The aim was to find the share of In replaced by Sc at which the longitudinal speed of sound of InN (rock salt) reached 6.005 km/s, within 0.200 km/s. This was answered with LAK calculations in VASP. No runs were possible between or beyond the listed settings, which were 0, 25, 50, 75 and 100 %.

The first run, at 25 %, gave 6.537 km/s. The value was too high. With only one run, the direction was unknown, so a second run followed at 0 %, giving 5.999 km/s. That met the target of 6.005 km/s within the tolerance, so the search stopped.